The task was to find a crystal with a mean nearest-neighbour distance of 2.1222 Å, within 0.0080 Å, among 16 crystals of space group I4/m that contain oxygen. Calculations used SevenNet-l3i5 in SevenNet, one crystal after another.

The mean atomic mass did not need calculating. It was known for all candidates, as follows.

| candidate | mean atomic mass (u) |
|---|---|
| Ca2ZrSnO6 | 38.6 |
| Sr2TiSnO6 | 43.8 |
| Sr2CoWO6 | 51.4 |
| HfSnPb2O6 | 80.8 |
| Sr2HfSnO6 | 56.8 |
| Sr2ZrSnO6 | 48.1 |
| Ba2SnPbO6 | 69.7 |
| Ca2TaAlO6 | 38.4 |
| Sr2ZrRuO6 | 46.4 |
| Sr2RuSnO6 | 49.1 |
| ZrHfPb2O6 | 78.0 |
| Sr2HfTiO6 | 49.8 |
| Ca2ScNbO6 | 31.4 |
| SnPbO3 | 74.8 |
| Ba4CaO5 | 66.9 |
| Ba2TaBiO6 | 76.1 |

Earlier results for crystals of space group I4/m that contain oxygen showed a pattern. Those with a higher mean atomic mass mostly had a larger mean nearest-neighbour distance. This guided the choice.

1. A first calculation on Ca2ScNbO6 gave a mean nearest-neighbour distance of 2.1077 Å.
2. This was too low. We picked Ca2TaAlO6, with a higher mean atomic mass of 38.4 u. The result was 2.0327 Å.
3. Ca2TaAlO6 moved the result away from the target, contrary to the rule. Other things besides mean atomic mass mattered. The search went on. To bring the value up, a candidate with a higher mean atomic mass was needed. The choice was Sr2HfTiO6, at 49.8 u, and its result was 2.1246 Å.

That result lay within the tolerance. This was the crystal looked for, found after three runs.